## The share of K replaced by Na at which KHS (Pmc2_1) attains a given refractive index at 193 nm

Which share of K replaced by Na brings the refractive index at 193 nm of KHS (Pmc2_1) to 1.73, within 0.01, was established by successive TASK calculations with VASP. The underlying structures are those obtained from an earlier relaxation with PBEsol. Calculations are available only at 0, 25, 75 and 100 %, so the search is confined to these settings.

The first calculation, at 25 %, gives 1.67.

Since the value falls short of the target and one run gives no indication of direction, the next calculation is placed at 75 %, yielding 1.73.

That result falls within the tolerance, which brought the search to an end.